Progress on matching a set bulk modulus among crystals that contain potassium

Using PBEsol in VASP, we searched among 14 crystals that contain potassium for one whose bulk modulus is 27.93 GPa, allowing a deviation of 2.00 GPa, and calculated the candidates one by one. The formation energy of each candidate is known from earlier calculations and is listed in the table below.

```
candidate	structure	formation energy (eV/atom)
RbKCu2O4	Amm2	-1.050
KLiMnS2	I-4m2	-1.009
KHgSb	P6_3/mmc	-0.367
Rb3KH4	Pm-3m	-0.190
KMnF3	cubic perovskite	-2.525
KPbCl3	cubic perovskite	-1.429
K2Be2SbAs	P-6m2	-0.263
K2SnBr6	Fm-3m	-1.322
K4BeSb2	R-3m	-0.324
KTaO3	R-3	-2.716
KLaO2	R-3m	-2.726
K4CdBi2	R-3m	-0.344
K2PdCl4	P4/mmm	-1.419
KClF2	R-3m	-1.709
```

Within crystals that contain potassium, earlier results show the formation energy and the bulk modulus moving in opposite directions for the most part, with a higher formation energy mostly meaning a lower bulk modulus, and this informed the order of the search.

We began with Rb3KH4 and obtained a bulk modulus of 13.01 GPa. Since the value lay below the target, the next candidate was KLiMnS2, which has a lower formation energy of -1.009 eV/atom, and its calculation returned 30.12 GPa. Since the value lay above the target, the next candidate was KHgSb, which has a higher formation energy of -0.367 eV/atom, and its calculation returned 23.96 GPa. After three runs, the search closes without finding the crystal it was looking for. The rule behind the search, applied to the results so far, calls for a formation energy between -1.009 eV/atom and -0.367 eV/atom, but no candidate that remains untried lies within those bounds. Of the crystals computed, KLiMnS2 came closest, with 30.12 GPa.